Which biaxial strain in the (001) plane yields an elastic constant C13 of 168.0 GPa (within 1.0 GPa) for SnO2 (rutile)? We answer with PBEsol calculations in Quantum ESPRESSO. The set of possible settings consists of -2.4, -1.6, -0.8 and 0 % and nothing in between.

The search begins at 0 %, which gives 142.9 GPa. The run at the extreme setting returns a value below the target. This leaves settings on one side only, and the next candidate there is -1.6 %. It yields 160.8 GPa. A straight line through the last two runs reaches the target at about -2.24 %. The nearest available setting, -2.4 %, gives 168.5 GPa. We accept this result, since it falls within the tolerance around the target 168.0 GPa. The search ends after three runs.